### A target maximum zone-centre phonon frequency without LO shift among crystals of space group Pmn2_1

Among 14 crystals of space group Pmn2_1, we seek one with a maximum zone-centre phonon frequency without LO shift of 364 cm⁻¹, allowing a deviation of 10 cm⁻¹. Each candidate is calculated separately with PBEsol, using GPAW. For every candidate, the mean atomic mass is known in advance and is listed in the following table.

| candidate | mean atomic mass (u) |
|---|---|
| Pb2SeS | 131 |
| FeSeS | 56 |
| HgGeSe2 | 108 |
| LiGaSeS | 47 |
| AlCuTe2 | 86 |
| CuBiPCl | 85 |
| ScAlAsP | 44 |
| GaInS2 | 62 |
| CdPbSe2 | 119 |
| RuTeSe | 103 |
| InAlSb2 | 96 |
| RuAsP | 69 |
| In2PN | 69 |
| Al2PN | 25 |

Among crystals of space group Pmn2_1, earlier results indicate that a higher mean atomic mass mostly goes with a lower maximum zone-centre phonon frequency without LO shift, so the search was steered by the mean atomic mass of each candidate.

The first candidate is AlCuTe2, which gives 346 cm⁻¹.

The result is too low. A crystal with a lower mean atomic mass is chosen next, namely CuBiPCl, with 85 u, and the calculation gives 369 cm⁻¹.

This crystal is the one that was looked for, and the search stopped here.